**Na2PtH6 (Fm-3m): biaxial strain in the (001) plane for a specified density**

Goal: a density of 4.273 g/cm³ for Na2PtH6 (Fm-3m), within 0.008 g/cm³, set by biaxial strain in the (001) plane. All runs are PBEsol calculations in VASP. Calculations can be set up at 0, +1, +2 and +3 % and at no other settings.

Starting at 0 % gives 4.332 g/cm³. The current value is too high, and stretching a crystal usually lowers its density. The search therefore moves to +2 %. The result there is 4.220 g/cm³.

The last two runs, joined by a straight line, meet the target at roughly +1.1 %. The next run is at +1 %: 4.276 g/cm³. With this result inside the tolerance, the search ends. It took three runs.